Shear modulus of SiC (wurtzite) as a function of biaxial strain in the (0001) plane

For SiC (wurtzite), which biaxial strain in the (0001) plane gives a shear modulus of 190.63 GPa? Within 0.80 GPa is close enough. Calculations with PBEsol in Quantum ESPRESSO 7.5 will tell. Only a fixed set of settings is allowed: -1.5, 0, +1.5 and +3 %.

At +3 %, the starting point, the value is 173.95 GPa. Starting at an extreme setting gave a value that was too low. Only one direction is now open. The next run uses +1.5 % and returns 179.92 GPa.

From the last two runs, a linear estimate gives roughly -1.2 %. The closest setting we can use is -1.5 %. There the value is 190.07 GPa. The target is met, so the search finishes.